The study seeks the biaxial strain in the (100) plane at which Ti5Co11 (P4mm) has a volume per atom of 11.882 Å³, within 0.010 Å³. We run MEAM in LAMMPS to find it. Runs are available at -0.8, 0, +0.8 and +1.6 % and at no other setting.

The first run, at 0 %, gives 11.961 Å³. With the value too high, the study turns to the side that the physics favours, because stretching a crystal usually gives it more volume. It runs -0.8 % and obtains 11.887 Å³. The result lies within the tolerance, which ends the search after two runs.